The aim is to identify, among 12 crystals that contain tungsten, one with an effective electron mass of 0.410 mₑ (within 0.050 mₑ), calculating candidates one after another with PBEsol in VASP 6.6.1.

Listed below is the band gap for each candidate, as known from earlier calculations.

```
candidate         band gap (eV)
ZrAg2WO6 (R-3)              1.3
WSnO5 (Cm)                  2.1
Mg6WSeO12 (R-3)             2.8
Li2WSnO6 (R3)               2.8
Y2WO6 (Ccce)                2.7
Ba2MgWO6 (Fm-3m)            2.9
WMo2TeO12 (Cm)              0.8
WPbO4 (I4_1/a)              3.1
HfWH2O6 (R-3)               2.1
Ag2WSnO6 (R-3)              1.7
WS3 (P4/ncc)                0.9
BaMgWMoO8 (I-4)             3.1
```

For crystals that contain tungsten, earlier results indicate that the effective electron mass is mostly larger where the band gap is larger. This relation was used to choose candidates. For Li2WSnO6, the first candidate, the result is 0.805 mₑ. The value lies above the target. The search therefore moves to WSnO5, whose band gap of 2.1 eV is smaller, and obtains 1.638 mₑ. With WSnO5, the result departs from the target instead of approaching it, so the band gap cannot be the only factor. As the value is above the target, WS3 is chosen next for its smaller band gap of 0.9 eV, and it gives 0.386 mₑ. Hence this crystal is the one being looked for, and no further candidates need to be examined.